At which share of Se replaced by Sb does the distance to the site's neighbours of CdSe (wurtzite) reach 2.7098 Å, within 0.0200 Å? Calculations with r2SCAN in GPAW answer this. We can run the calculation at 0, 5.56, 12.5 and 25 % only.

At 5.56 %, the first run gives 2.7515 Å. Too high. One point cannot show the direction. We try 25 % and get 2.8196 Å. The last step made things worse. So the next setting is 0 %, on the opposite side. There we get 2.6532 Å. No setting meets the target. The settings 0 % and 5.56 % are neighbours, and 2.7098 Å lies between their results. Neither is close enough. The nearest is 5.56 %, which gives 2.7515 Å. Linear interpolation puts the target at about 3.2 %.